### Crystals of space group I4_1/amd that contain oxygen with a given density

Which of 11 crystals of space group I4_1/amd that contain oxygen has a density of 2.97 g/cm³, within 0.20 g/cm³? The density is calculated for one candidate at a time with SevenNet-0 in SevenNet 0.13.0. The candidates, with their known mean atomic mass:

| candidate | mean atomic mass (u) |
|---|---|
| SnSiO4 | 35.1 |
| DyAgO2 | 75.6 |
| HfNbO4 | 55.9 |
| BaAg2O2 | 77.0 |
| SbO2 | 51.3 |
| NbBO4 | 28.0 |
| Cu2SiO4 | 31.3 |
| TaBO4 | 42.6 |
| CaCrO4 | 26.0 |
| YPO4 | 30.6 |
| ZrO2 | 41.1 |

The choice is guided by earlier results for crystals of space group I4_1/amd that contain oxygen, in which the density is mostly higher where the mean atomic mass is higher.

Calculation begins with NbBO4, whose density is 5.03 g/cm³. The value is too high. CaCrO4 is calculated next, because its mean atomic mass of 26.0 u is lower. The result is 3.03 g/cm³. This meets the target of 2.97 g/cm³ within the tolerance, so the crystal is the one looked for.